Target density of La5YO9 (R3): scan over biaxial strain in the (0001) plane

The question was at which biaxial strain in the (0001) plane the density of La5YO9 (R3) would come to 6.31 g/cm³, with a tolerance of 0.01 g/cm³. Calculations with PBE in VASP were used to answer it. The available settings were 0, +1.2, +2.4 and +3.6 %, and no runs were made at other values.

The first run, at +2.4 %, gave 6.25 g/cm³. The value at that point was too low. Since stretching a crystal usually lowers its density, the next run used 0 %, which gave 6.36 g/cm³. From the last two runs, a linear estimate placed the target near +1.1 %. We used the closest available setting, +1.2 %, and obtained 6.30 g/cm³. This was close enough to the target, and we stopped the search at that point.